Picking a crystal from crystals that contain gallium by its formation energy

Which of these 9 crystals that contain gallium has a formation energy of −0.657 eV/atom, within 0.020 eV/atom? I calculated the formation energy with PBE in VASP 6.6.1, one candidate at a time. For each candidate, the mean nearest-neighbour distance from earlier calculations is as follows.

| candidate | structure | mean nearest-neighbour distance (Å) |
|---|---|---|
| GaGeBiS4 | I-4m2 | 2.58 |
| AlGa2SbAs2N2 | P3m1 | 2.11 |
| Ga3InSb2As2 | Pm | 2.59 |
| Ga3SbTe5Se | Cm | 2.70 |
| AlGa3Sb4 | P-43m | 2.69 |
| Ga2AsP | Pmn2_1 | 2.41 |
| GaInBi2 | P3m1 | 2.84 |
| Al3Ga3As4P2 | P-4m2 | 2.44 |
| Al2Ga2PN3 | Fmm2 | 1.99 |

In earlier results for crystals that contain gallium, the formation energy is mostly higher when the mean nearest-neighbour distance is larger. This trend guides the choice.

For AlGa2SbAs2N2, the first one I calculated, the formation energy is −0.049 eV/atom. Above the target, so I went to a smaller mean nearest-neighbour distance. Al2Ga2PN3 (1.99 Å) gives −0.650 eV/atom. That matches the target of −0.657 eV/atom within the tolerance, so this crystal is the one, found after two runs.